We want to find the biaxial strain in the (0001) plane at which TiTaN2 (P3m1) attains a density of 8.53 g/cm³, to within 0.01 g/cm³. This is done with a series of calculations using PBEsol in Quantum ESPRESSO. The settings available for the runs are limited to 0, +0.8, +1.6 and +2.4 %.

The search opens with a run at 0 %, and the result is 8.67 g/cm³. The result up to this point is too high. It is known that stretching a crystal usually lowers its density, so the setting has to be shifted accordingly, and with +1.6 % the calculation gives 8.53 g/cm³. That is within the tolerance around the target of 8.53 g/cm³, which brings the search to an end.